PBEsol calculations in Quantum ESPRESSO locate the share of Mg replaced by Cd that gives Mg2ZnO3 (C2/m) a band gap of 2.7 eV, within 0.1 eV. The setup permits calculations at 0, 25, 50 and 100 % and at no other settings.

At 100 %, the first run yields 0.0 eV. Because the first run sits at an end of the range and falls short, the search continues on the one remaining side. Setting 50 % follows and yields 0.9 eV. The last step goes the right way but not far enough, so the next run moves on to 25 %. It gives 1.4 eV. The direction is right and the step too small. A run further on, at 0 %, yields 2.7 eV. This is close enough to 2.7 eV to meet the tolerance, so no further runs follow.